We calculate the Young's modulus of 9 crystals of space group P4/mmm one after another, with MACE-MPA-0+D3(BJ) in MACE, until one lands within 5.0 GPa of 24.6 GPa.

The mean nearest-neighbour distance of each candidate is known from earlier calculations and appears below.

| candidate | mean nearest-neighbour distance (Å) |
|---|---|
| Ca2ZrPbO6 | 2.2472 |
| BaCaSn2O6 | 2.2051 |
| Sr2ZrPbO6 | 2.2643 |
| CsPbBr2Cl | 3.1422 |
| Ba2ZrPbO6 | 2.2939 |
| TiPbSeO2 | 2.2669 |
| Na2TaNbO6 | 2.1498 |
| ZrAl2PbO6 | 1.9922 |
| KLaSn2O6 | 2.1943 |

Among crystals of space group P4/mmm, earlier results show that a larger mean nearest-neighbour distance mostly goes with a lower Young's modulus. This guides the choice.

The first calculation treats BaCaSn2O6 and yields 212.0 GPa.

The value is too high. Next comes CsPbBr2Cl, with a larger mean nearest-neighbour distance of 3.1422 Å, and it gives 24.2 GPa.

This is the crystal sought. The search takes two runs in all.